Finding the biaxial strain in the (0001) plane at which LiCl (wurtzite) reaches a target volume per atom

Finding the biaxial strain in the (0001) plane at which the volume per atom of LiCl (wurtzite) is 19.80 Å³, within 0.03 Å³, took several SCAN calculations in GPAW 26.7.0, which I describe below. Bear in mind that the calculations can be set up at -2.4, -1.6, -0.8 and 0 % and at no other settings.

The first run, at 0 %, gave 20.35 Å³. Since the value was too high and stretching a crystal usually gives it more volume, the sensible next step was −1.6 %. It gave 20.00 Å³.

The last two runs, joined by a straight line, point to about −2.51 %. I ran the nearest setting available, −2.4 %, which came out at 19.82 Å³. Since this lies within the tolerance, the search was complete after three runs.